Sought here is a crystal among 9 crystals of space group R3m that contain selenium with a transverse speed of sound of 1.99 km/s, within 0.03 km/s. Values come from PBEsol in the unnamed code, one candidate at a time.

From earlier calculations, each candidate has a known volume per atom:

```
candidate    volume per atom (Å³)
Pb4Te3Se                    32.62
Mg2Zn3SeS4                  21.15
Ge4Te3Se                    25.34
Sn4Te3Se                    30.40
Mg2Zn3TeSe4                 25.01
ZnTlAsSe                    26.46
PtSn3SeS7                   23.01
MgCd4Te3Se2                 31.43
Zn2TeSe                     25.10
```

Guiding the choice is a trend from earlier results for crystals of space group R3m that contain selenium: those with a larger volume per atom mostly have a lower transverse speed of sound. A first calculation, for Mg2Zn3SeS4, returns 2.63 km/s. With the value too high, Sn4Te3Se is tried next for its larger volume per atom of 30.40 Å³. Result: 1.93 km/s. With the value too low, ZnTlAsSe is tried next for its smaller volume per atom of 26.46 Å³. Result: 1.82 km/s. Against expectation, ZnTlAsSe lands further from the target. Clearly volume per atom alone does not decide, and the search continues. Since the result falls short of the target, Mg2Zn3TeSe4 follows, with a smaller volume per atom of 25.01 Å³, and yields 1.99 km/s. The search ends here, after four runs: this crystal meets the target, 1.99 km/s.